RuWN (P4/nmm): the strain along [100] under uniaxial stress needed for a target transverse strain

For RuWN (P4/nmm), the strain along [100] under uniaxial stress is sought that brings the transverse strain to −0.4 %, within 0.1 %, using PBEsol calculations in the unnamed code. Only the settings -2.4, -1.2, +1.2 and +2.4 % can be computed.

Starting at +2.4 %, the value is −0.7 %. So far the result is too low. Because a crystal that is stretched in one direction usually shrinks across it, the search moves to −1.2 %. The result there is 0.4 %.

By a linear estimate the target lies at about +1.4 %. The run at +1.2 %, the nearest setting, gives −0.4 %. The result lies close enough to −0.4 %, within the tolerance, and the search is complete.